Searching crystals that contain selenium for a given band gap

Among 13 crystals that contain selenium, we look for one with a band gap of 0.338 eV, within 0.050 eV, calculating each candidate separately with WC in FLEUR MaX-R8.1. The crystal structures had been relaxed with PBE before these calculations. Already available for all candidates is the mean atomic mass, shown in the table.

| candidate | mean atomic mass (u) |
|---|---|
| ZnCd2Se3 (I-4m2) | 87.85 |
| Mg2Cd2TeSe3 (Cm) | 79.74 |
| ZnHgTeSe (R3m) | 118.14 |
| SnPb3Se2S2 (Pmmm) | 120.30 |
| InTlSeS (P4/mmm) | 107.56 |
| Sr4TeSe3 (Pm-3m) | 89.37 |
| KInSe2 (I-42d) | 77.97 |
| GePb2SeS2 (P3m1) | 105.02 |
| CdSe (rock salt) | 95.69 |
| Pb12TeSeS10 (C2/m) | 125.57 |
| Zn3Se2S (Imm2) | 64.36 |
| ZnPbTeSe (P3m1) | 119.79 |
| Zn2TeSe (R3m) | 84.33 |

Earlier results indicate that, for crystals that contain selenium, the band gap is mostly smaller where the mean atomic mass is higher. The choice of candidates follows this pattern.

1. The first candidate is ZnPbTeSe, and its band gap comes out as 0.674 eV.
2. This is too high, so a crystal with a higher mean atomic mass is tried next: Pb12TeSeS10, whose mean atomic mass is 125.57 u. It gives 0.302 eV.

This crystal is the one that was looked for, and the search ends here.